# Screening crystals of three elements for a wanted value of formation energy

Problem: which of 14 crystals of three elements has a formation energy of -1.495 eV/atom, within 0.100 eV/atom? I calculate the formation energy with PBEsol in VASP, one candidate at a time.

Here is the mean nearest-neighbour distance of each candidate as known from earlier calculations.

| candidate | structure | mean nearest-neighbour distance (Å) |
|---|---|---|
| GaIn3As4 | Pm-3m | 2.7902 |
| K3As5O9 | P31m | 1.9136 |
| CaCd2P2 | P-3m1 | 2.6718 |
| Ta2Al3C4 | P6_3/mmc | 2.0490 |
| InAgBi | Imm2 | 3.0804 |
| Ta2Nb3As5 | C2/m | 2.5931 |
| ZnNi3O4 | R-3m | 2.0798 |
| CuBO2 | I-42d | 1.6438 |
| La4Se3O3 | P2/m | 2.5700 |
| WSO6 | Cmmm | 1.6902 |
| Cr2AlB | P6_3/mmc | 2.1509 |
| Ag4TeSe | Pc | 2.7314 |
| V2SiGe | Pmmm | 2.4857 |
| AlTlF4 | C2/c | 1.9468 |

Earlier results for crystals of three elements show that those with a larger mean nearest-neighbour distance mostly have a higher formation energy. I use this to choose the next candidate. I begin with Ta2Al3C4 and get a formation energy of -0.296 eV/atom. The value is too high, so the next candidate is CuBO2, with a smaller mean nearest-neighbour distance of 1.6438 Å. It yields -1.551 eV/atom. With -1.551 eV/atom, CuBO2 is close enough to -1.495 eV/atom. The search took two runs.